The question here is which of 13 crystals of space group P-3m1 has an elastic constant C12 of 54.0 GPa, within 0.8 GPa, with the elastic constant C12 calculated for one candidate at a time at the PBE+D3(BJ) level in GPAW 26.7.0.

For each of the candidates, the mean nearest-neighbour distance has already been calculated in earlier work, and these values are collected in the table below.

\begin{tabular}{lr}
\hline
candidate & mean nearest-neighbour distance (Å) \\
\hline
GaInS2 & 2.4452 \\
ZrSnSe4 & 2.7017 \\
In2SeS & 2.5919 \\
PtSn2S6 & 2.5167 \\
BiTe & 3.0977 \\
ZrHfSe4 & 2.6760 \\
Ge2P2Te & 2.4403 \\
ZrTiSe4 & 2.6148 \\
HfTiS4 & 2.4809 \\
GaInSe2 & 2.5697 \\
GeSnSe4 & 2.6654 \\
CaMg2Bi2 & 2.9757 \\
HfSnTe4 & 2.9093 \\
\hline
\end{tabular}

Earlier results for crystals of space group P-3m1 point to a common trend: where the mean nearest-neighbour distance is larger, the elastic constant C12 is mostly lower. This relation guided the choice of candidates.

1. The search starts with In2SeS, for which the calculation gives 23.3 GPa.
2. Because the last value is too low, Ge2P2Te is chosen next for its smaller mean nearest-neighbour distance of 2.4403 Å, yielding 54.5 GPa.

This crystal is therefore the one that was sought, and the search ended there.